The task is to find, among 11 crystals of space group P3m1, one with a minimum direct gap of 3.1 eV, give or take 0.1 eV. Each candidate is calculated in turn with PW91 in GPAW. Before these calculations, the structures had already been relaxed with PBEsol. We already know the mean atomic mass of all candidates. Here it is:

```
candidate	mean atomic mass (u)
BaTiS3	56
BaHfS3	82
Zn2TeSe	84
BeCd3Se2S2	71
BaZrS3	65
ZnHgS2	83
Mg3Zn5SeS7	44
Pb6Te2SeS3	139
Si7SnC8	26
In3AsP2	80
ScAlN2	25
```

Among crystals of space group P3m1, a higher mean atomic mass usually goes with a smaller minimum direct gap. The search uses this as a guide.

Starting with Zn2TeSe, we get 0.6 eV.

This is below the target. A candidate with a lower mean atomic mass should help, and ScAlN2 has one, at 25 u. Its result is 3.1 eV.

This crystal matches 3.1 eV closely enough. The search is over.